Setting the density of MgZnGe2O6 (R3) through the choice of strain along [0001] under uniaxial stress

Calculations with SevenNet-0 in SevenNet 0.13.0 determine at which strain along [0001] under uniaxial stress the density of MgZnGe2O6 (R3) reaches 5.35 g/cm³ within 0.01 g/cm³. Calculations are available only at -0.8, 0, +0.8 and +1.6 %.

The calculation at 0 % comes first and gives 5.38 g/cm³.

As stretching a crystal usually lowers its density and the result so far is too high, the search moves to +0.8 %, giving 5.35 g/cm³.

The result matches the target of 5.35 g/cm³ within tolerance, and no further runs are needed.